We look for the share of As replaced by Sb that brings the lattice parameter a of ZnAlAsSe (R3m) to 4.1069 Å, with a tolerance of 0.0100 Å. The calculations use r2SCAN as implemented in the unnamed code. Runs can be carried out at 0, 33.3, 66.7 and 100 % but not in between or beyond these settings.

At 33.3 %, the starting point, the result is 4.0803 Å. That falls short of the target, but with one point we cannot say which way to move. A run at 0 % gives 4.0101 Å. That moved away from the target, so we turn around and try 100 %, which yields 4.2234 Å. The runs at 33.3 % and 100 % fall on either side of the target. A run at 66.7 %, between the two, gives 4.1516 Å. This search finds no suitable setting. The closest result is 4.0803 Å, from 33.3 %, and it belongs to the neighbouring pair 33.3 % and 66.7 %, whose results lie on either side of the target of 4.1069 Å without either being within the tolerance. A straight line between them reaches the target at roughly 46 %.